The question addressed here is at which biaxial strain in the (0001) plane the volume per atom of GaAuTeSe (R3m) comes to 28.077 Å³ within 0.030 Å³. Calculations with AM05 in SIESTA provide the answer. Calculations are available only at the settings -0.5, 0, +0.5 and +1 %.

The first run, at 0 %, gives 28.249 Å³.

It is known that stretching a crystal usually gives it more volume. As the result so far is too high, the search moves to -0.5 %, where the value is 28.074 Å³. This satisfies the tolerance, which concludes the search.